**Determination of the pressure at which ScAl2InN4 (P3m1) attains a prescribed minimum direct gap**

For ScAl2InN4 (P3m1), the pressure is sought at which the minimum direct gap equals 2.150 eV within a tolerance of 0.006 eV. The calculations are done with r2SCAN in the unnamed plane-wave code. Runs are possible at 0, 3, 6 and 9 GPa, and at no intermediate or other setting.

At 0 GPa, the first calculation yields 2.101 eV. The first run, at the extreme setting, gave a value that was too low, which leaves only one direction open. The run at 3 GPa comes next and yields 2.138 eV. The last step was in the right direction but not large enough, and the next run, at 6 GPa, gives 2.170 eV. The target of 2.150 eV lies between the results for 3 GPa and 6 GPa, which are neighbouring settings, but neither result is within the tolerance. The closer of the two is 3 GPa, with 2.138 eV. A straight line between the two results reaches the target at about 4.1 GPa.